At which thickness of a film with (10-10) faces does the density of states near the Fermi level of CuSn (NiAs type) come to 0.485 states/eV per atom, within 0.004 states/eV per atom? Calculations with PBEsol in Quantum ESPRESSO answer this. Runs are possible at 3.6, 7.1, 10.7 and 14.3 Å only.

The first run, at 14.3 Å, gives 0.434 states/eV per atom.

The first result, from a setting at the end of the range, lies below the target. The remaining settings all lie on one side, and the search picks 10.7 Å from them. This run returns 0.483 states/eV per atom. The value falls within the tolerance of the target, which ends the search.